For Ba3Ti2SnO9 (Cmmm), the question is which pressure brings the volume per atom to 13.17 Å³ within 0.04 Å³. Calculations with CHGNet 0.3.0+D3(BJ) in the chgnet package were used to find out. In practice, runs were possible at the following settings and no others: 0, 2.5, 5 and 10 GPa.

A first run was made at 5 GPa, and the result is 13.00 Å³. It is known that pressure lowers the volume per atom. As the result up to this point was too low, this pointed towards 2.5 GPa, which gave 13.19 Å³. This is within the tolerance, so the search ended here. Interpolation between the runs places exactly 13.17 Å³ at about 2.76 GPa.